We looked among 10 sheets that contain selenium for one whose electron affinity came to 3.6 eV, within 0.1 eV, calculating one candidate after another with r2SCAN in GPAW 26.7.0. Before these calculations, the crystal structures had been relaxed with PBEsol.

The table below shows the band gap for every candidate, taken from earlier calculations.

```
candidate    band gap (eV)
GeSnSe4              0.468
Hf2Sn2Se5S3          1.163
HfPtSe4              0.404
Mo3Se2S4             1.825
Zr2Hf2Se3S5          0.919
In3Se2S              2.250
Ga3Se2S              2.722
ZrSn2Se6             0.631
SnSe2                1.088
Pb4Te3Se             1.193
```

This rule held for sheets that contain selenium in earlier results: those with a larger band gap mostly had a smaller electron affinity. It shaped the order of the search.

Zr2Hf2Se3S5 was calculated first. Its electron affinity came to 5.2 eV. Since the value was above the target, In3Se2S was tried next, with a larger band gap of 2.250 eV. The result was 4.1 eV. That was too high, so the next candidate had a larger band gap: Ga3Se2S, with 2.722 eV. It gave 3.5 eV. The match was close enough to 3.6 eV, and the search among the crystals ended with this one.